### Target Young's modulus among crystals that contain oxygen

Among 8 crystals that contain oxygen, the workflow seeks one with a Young's modulus within 7.0 GPa of 276.7 GPa, calculating the Young's modulus with r2SCAN+D3(BJ) in the unnamed code for one candidate at a time.

The table lists the formation energy for each candidate, taken from earlier calculations.

| candidate | structure | formation energy (eV/atom) |
|---|---|---|
| LiWO3 | R-3c | -2.295 |
| GaInCu2O4 | P-3m1 | -1.368 |
| TiO2 | rutile | -3.338 |
| TiCd2SiO6 | Fm-3m | -2.306 |
| Mg2HfSiO6 | R3 | -3.189 |
| SeCO | R3m | -0.375 |
| Ba2TaAlO6 | Fm-3m | -3.352 |
| Ba2TiSiO6 | Fm-3m | -3.189 |

Among crystals that contain oxygen, earlier results show that a higher formation energy mostly goes with a lower Young's modulus. This guides the choice of candidates.

First, GaInCu2O4 is calculated. Its Young's modulus is 127.7 GPa. Too low. A candidate with a lower formation energy is next, Mg2HfSiO6 (-3.189 eV/atom), which gives 260.0 GPa. The result lies below the target, so the search moves to a lower formation energy. Ba2TaAlO6, at -3.352 eV/atom, gives 273.4 GPa. The search stops here, since this crystal matches 276.7 GPa.